# Setting the volume per atom of LaSO (Cmce) through the choice of share of S replaced by Te

Which share of S replaced by Te gives LaSO (Cmce) a volume per atom of 23.2 Å³, within 0.2 Å³? Runs with MACE-MPA-0 in MACE settle it. The available settings are 0, 25, 50, 75 and 100 %, and no others.

The first run, at 0 %, gives 19.6 Å³. The first run used an end setting of the range and its result was too low, so only settings on one side remain. The next is 50 %, which gives 21.5 Å³. A straight line through the last two runs reaches the target near 95 %. The nearest available setting is 100 %, which gives 23.3 Å³. That meets the target 23.2 Å³ within the tolerance. Search complete after three runs.

All runs described above appear below in the order in which they were carried out.

```
share replaced (%)  volume per atom (Å³)
0                                   19.6
50                                  21.5
100                                 23.3
```